Using PBE in CP2K, we calculate the effective hole mass of one candidate at a time, looking among 11 crystals of three elements for one that gives 2.211 mₑ within 0.080 mₑ. Earlier calculations give the minimum direct gap for every candidate, as shown in the following table.

```
candidate         minimum direct gap (eV)
Al3GaSb4 (P3m1)                     0.379
Li5BrCl4 (R-3m)                     4.958
Al3InAs4 (P-43m)                    1.127
MgCN2 (R-3m)                        4.574
Li4Br3Cl (Pm-3m)                    5.137
Ti3GeO8 (C2/m)                      1.323
TlAu3S2 (C2/m)                      0.744
ZrSi4C5 (R3m)                       0.722
ZrSi5N8 (R-3m)                      1.526
Zr3Si3N8 (P-6)                      2.078
TaSbO5 (Amm2)                       1.259
```

When we look at earlier results for crystals of three elements, a larger minimum direct gap tends to go with a larger effective hole mass. That gives us a sensible way to choose.

Our first calculation is for TlAu3S2, with a result of 1.012 mₑ. The result is below the target. Following the rule of thumb, we move to a larger minimum direct gap and choose Zr3Si3N8 (2.078 eV), which gives 3.748 mₑ. If the minimum direct gap and the result were linked by a straight line, the target would sit at about 1.329 eV. We choose Ti3GeO8, whose minimum direct gap of 1.323 eV is closest, and get 2.309 mₑ. A linear estimate from the last two results suggests a minimum direct gap of about 1.272 eV. Among the crystals still left, TaSbO5 is nearest, at 1.259 eV. Its result is 2.201 mₑ. We are now close enough to the target of 2.211 mₑ, and this crystal is the one we wanted.